**Finding the biaxial strain in the (001) plane that gives MgNi3C (Pm-3m) the Drude plasma energy we want**

Here is how I looked for the biaxial strain in the (001) plane that brings the Drude plasma energy of MgNi3C (Pm-3m) to 3.49 eV, within 0.01 eV. All runs used PBEsol in VASP 6.6.1. The setup allows runs at -3, -2, -1 and 0 %, but not at any other setting.

The first run, at −1 %, gave 3.41 eV. Too low, but with only one run I couldn't tell which way to move. A second run at 0 % gave 3.39 eV.

Since the last step went the wrong way, I switched to −2 % on the other side and got 3.45 eV. A straight line through the last two runs reaches the target at about −3.3 %. The nearest setting available is −3 %, which gave 3.49 eV. With that, the target of 3.49 eV is met within the tolerance, and the search is done.